**Selecting from crystals of space group P3m1 for a required Young's modulus**

The question here is which of 13 crystals of space group P3m1 has a Young's modulus of 25 GPa, within 2 GPa. We calculate the Young's modulus for one candidate at a time, using rVV10 in the unnamed plane-wave code. We start from results that are already available. Earlier calculations give the following values of volume per atom for the candidates.

| candidate | volume per atom (Å³) |
|---|---|
| Bi5AsTe3Se3 | 32.274 |
| GeBi3SbTe7 | 34.344 |
| PbCl2 | 30.556 |
| HfSnSeS3 | 24.098 |
| HfSnSe2S2 | 24.834 |
| TaMoTe2S2 | 23.021 |
| GePbSe3 | 26.167 |
| ScGeSb3S7 | 23.746 |
| Pt2TeSe2S | 22.191 |
| CdI2 | 36.530 |
| ScSn2SbSe5 | 27.331 |
| ScGeSnSbSe5 | 26.232 |
| Ga3InTe4 | 32.867 |

In crystals of space group P3m1, as earlier results show, the Young's modulus mostly decreases as the volume per atom becomes larger. This served as our guide in the search.

For ScSn2SbSe5, the first candidate, the calculated Young's modulus is 58 GPa.

Since the value is too high, the next choice is CdI2, with a larger volume per atom of 36.530 Å³. Its result is 23 GPa.

This crystal therefore meets the requirement, which completes the search after two runs.